# Setting the mean nearest-neighbour distance of TiSi4C5 (R3m) by varying the strain along [1-100] under uniaxial stress

We determine the strain along [1-100] under uniaxial stress at which TiSi4C5 (R3m) has a mean nearest-neighbour distance of 1.8915 Å. The tolerance is 0.0005 Å. Calculations use PBEsol as implemented in VASP 6.6.1. Calculations are available only at -1, 0, +1 and +2 %.

Our first run uses 0 % and returns 1.8987 Å. The result to date is too high. The next step follows from the fact that stretching a crystal usually moves its atoms apart. Setting -1 % gives 1.8914 Å. This is within the tolerance, so no further run is needed. Interpolating the runs, we estimate that -0.99 % would give exactly 1.8915 Å.